Searching films with (111) faces for a target surface energy

There are 10 films with (111) faces to choose from. We want one with a surface energy of 1.62 J/m², give or take 0.02 J/m². Each candidate is calculated in turn with EAM in LAMMPS 22 Jul 2025.

Earlier calculations give the mean nearest-neighbour distance of each candidate. The table lists them.

| candidate | crystal structure | film | mean nearest-neighbour distance (Å) |
|---|---|---|---|
| TaAg3(111) | Cu3Au type | 7.2 Å | 2.81 |
| FePd3(111) | Cu3Au type | 4.5 Å | 2.64 |
| PdPt3(111) | Cu3Au type | 6.9 Å | 2.69 |
| Fe3Pd(111) | Cu3Au type | 8.6 Å | 2.57 |
| Ni(111) | fcc | 14.0 Å | 2.48 |
| NiAu3(111) | Cu3Au type | 9.2 Å | 2.70 |
| CuAu3(111) | Cu3Au type | 6.9 Å | 2.70 |
| Fe3Ni(111) | Cu3Au type | 8.0 Å | 2.45 |
| Co3Ag(111) | Cu3Au type | 4.3 Å | 2.48 |
| Au(111) | fcc | 16.5 Å | 2.81 |

Earlier results give a useful hint, at least for films with (111) faces. The mean nearest-neighbour distances and surface energies mostly move in opposite directions. So a candidate with a larger mean nearest-neighbour distance likely has a lower surface energy. The search begins with FePd3(111). The calculation gives 1.57 J/m². The result is below the target. We turn to a crystal with a smaller mean nearest-neighbour distance: Fe3Pd(111), at 2.57 Å. Its result is 1.44 J/m². Fe3Pd(111) breaks the rule of thumb. Its result is further from the target. Other things besides the mean nearest-neighbour distance matter. The search continues. To bring the value up, we need a smaller mean nearest-neighbour distance. Ni(111) has 2.48 Å and gives 1.63 J/m². So the search has found its crystal. It took three runs.